# Finding the pressure that gives Cu4I3Cl (Cm) the lattice parameter a I want

Which pressure brings the lattice parameter a of Cu4I3Cl (Cm) to 15.10 Å, within 0.01 Å, can be answered with PBEsol calculations in VASP, and that is what was done here. Runs are only possible at 0, 0.5, 1 and 2 GPa, so the answer has to come from one of those settings.

The search begins at 0 GPa, which gives 15.14 Å. The value so far is too high, and since pressure usually shortens the lattice parameters, the next setting to try is 1 GPa, which gives 15.05 Å. A straight line through the last two runs reaches the target at about 0.44 GPa. The nearest available setting is 0.5 GPa, which gives 15.09 Å. That falls within the tolerance, so no further runs are needed.

Here is the full list of runs, in the same order as I went through them above.

```
pressure (GPa)	a (Å)
0	15.14
1	15.05
0.5	15.09
```